This search looked for the pressure that gave CdO (rock salt) a lattice parameter a of 4.5734 Å, within 0.0070 Å. The lattice parameter a was calculated with r2SCAN, using GPAW. Because runs were possible at 0, 4, 8 and 16 GPa only, the search was restricted to this set of settings.

At 0 GPa, the first calculation gave 4.7062 Å. At this point the value was too high. From physics, pressure usually shortens the lattice parameters. Following this, 4 GPa was run next and gave 4.6668 Å. A linear estimate from the last two runs put the target at about 13.5 GPa. The closest setting available was 16 GPa, and the run there gave 4.5716 Å. Since this lay within the tolerance, no further runs were needed, and three runs had been made in total.